At which pressure does Ga2SeS (P-6m2) have a density of 4.660 g/cm³, within 0.020 g/cm³? This is determined with PBE+D3(BJ) calculations in VASP. Calculations can be set up at 0, 1, 2 and 3 GPa and at no other settings.

At 0 GPa, the result is 4.526 g/cm³.

Pressure raises the density. As the value is too low, 1 GPa is the next setting to try. It gives 4.659 g/cm³. That meets the target within the tolerance. The search stops here after two runs.